### The estimated Vickers hardness of crystals that contain phosphorus: picking a crystal that meets a target

We are looking for an estimated Vickers hardness of 5.28 GPa, within 0.10 GPa, among 15 crystals that contain phosphorus. The estimated Vickers hardness is calculated for one crystal at a time, with PET-MAD-S 1.6 in UPET.

Earlier calculations give the bulk modulus for each candidate, as listed here.

```
candidate	bulk modulus (GPa)
Al4AsP3 (P-4m2)	76
InBAsP (R3m)	75
Ga2In2SbAsP2 (P3m1)	58
Al2In3Sb4P (R3m)	49
In3As2P (Imm2)	59
In7AsP6 (Cm)	63
Al6As5P (Cm)	70
Al3Ga3AsP5 (P3m1)	78
Al2GaSb2P (Imm2)	57
AlGaIn4P6 (P3m1)	69
GaIn3Sb3P (R3m)	48
Al5As4P (Imm2)	70
Al6GaAs6P (Cm)	69
Al4GaP5 (I-4)	80
In4SbAsP2 (Cm)	56
```

For crystals that contain phosphorus, earlier results show the bulk modulus and the estimated Vickers hardness mostly rising together, so a higher bulk modulus suggests a higher estimated Vickers hardness. That guides our choice.

Our first calculation is for Al2In3Sb4P, and it gives an estimated Vickers hardness of 3.52 GPa. Since the result is too low, In7AsP6 comes next. Its bulk modulus of 63 GPa is higher. The calculation gives 4.37 GPa. A straight line through the last two results puts the target at a bulk modulus of about 78 GPa. Of the remaining candidates, Al3Ga3AsP5 comes nearest (78 GPa), and it gives 7.15 GPa. That's above the target. Next is AlGaIn4P6, whose bulk modulus is lower at 69 GPa, and it gives 5.29 GPa. So this crystal is the one we were looking for.